**Search over strain along [110] under uniaxial stress for a set uniaxial stress of GaP (zinc blende)**

The question is which strain along [110] under uniaxial stress brings the uniaxial stress of GaP (zinc blende) to -1.50 GPa, within 0.30 GPa. Calculations with PBEsol in VASP answer it. The available settings are -2, -1, +1 and +2 %. No others can be run.

First setting: -2 %. Result: -2.91 GPa. The value so far is too low. It is known that more stretching needs more tensile stress. This points to -1 %. The run there gave -1.42 GPa.

This matches the target within the tolerance. The search ends here. By interpolation, the setting for exactly -1.50 GPa is about -1.05 %.